The task is to find a crystal with a maximum zone-centre phonon frequency without LO shift of 201.49 cm⁻¹ among 12 crystals that contain zinc. A result within 10.00 cm⁻¹ counts. We run PET-OMat-S in UPET, one candidate at a time. The table below lists the bulk modulus for each candidate. These values come from earlier calculations.

| candidate | structure | bulk modulus (GPa) |
|---|---|---|
| MgZnCd2Se4 | Amm2 | 46 |
| ZnGeTe2 | P4/mmm | 46 |
| CaZnCd2O4 | P3m1 | 91 |
| Zn2SiSnP4 | I-4 | 73 |
| LaZn2GaAs | P4/nmm | 67 |
| MnZnPd2 | Pmmm | 133 |
| ZnCdSe2 | R3m | 48 |
| ZnCoO2 | P3m1 | 132 |
| ZnCdTe2 | P3m1 | 37 |
| ZnCd3N | Pm-3m | 56 |
| Zn2HgS3 | I-4m2 | 61 |
| ZnCo6P4 | P-6m2 | 201 |

We can use a trend seen in crystals that contain zinc. Those with a higher bulk modulus mostly have a higher maximum zone-centre phonon frequency without LO shift.

We start with CaZnCd2O4. The result is 507.58 cm⁻¹.

Too high, so the next pick has a lower bulk modulus. That is ZnCdTe2, at 37 GPa, and it comes out at 163.66 cm⁻¹.

To bring the value up, the next candidate has a higher bulk modulus: ZnCdSe2 (48 GPa). The result is 197.72 cm⁻¹.

That is our crystal. In total we made three runs.